At which share of Cd replaced by Zn does the shear modulus of LiCdAs (half-Heusler) reach 34.6 GPa, within 0.7 GPa? Runs with PET-OMAD-S in UPET answer this. The available settings are 0, 25, 50, 75 and 100 %. No other setting can be run.

A first run at 25 % yields 32.8 GPa.

That lies below the target. To find the direction, a second run is made at 50 %, and it gives 35.0 GPa.

That result is within the tolerance, and the search stops after two runs.

Between the runs, interpolation puts exactly 34.6 GPa at about 45.5 %.